This search varies the share of Se replaced by Te for TiSe5 (Cmcm). The target is a lattice parameter b of 13.47 Å, give or take 0.01 Å. The calculations use r2SCAN+D3(BJ) in VASP. Runs are possible only at 0, 3.33, 5 and 10 %.

A run at 5 % comes first. It gives 13.52 Å. Too high so far. To find the direction, we try 3.33 %. The result is 13.47 Å. The tolerance is met, so the search ends. It took two runs in total.